### Dependence of the band gap of AlAgSeS (R3m) on biaxial strain in the (0001) plane

This section determines, by r2SCAN+D3(BJ) calculations in the unnamed plane-wave code, the biaxial strain in the (0001) plane for which the band gap of AlAgSeS (R3m) is 0.23 eV, within 0.03 eV. Results may be obtained at -3, -1.5, 0 and +3 %, but not at intermediate or other settings.

The first run, at −3 %, gives 0.59 eV. At the limit of the range the value obtained was higher than required. The search therefore moves inward to −1.5 %, for which the calculation gives 0.42 eV. Drawing a straight line through the two latest results gives about +0.2 % for the target. The run is made at 0 %, the nearest available setting, and yields 0.22 eV. This result lies within the tolerance, and the search ended.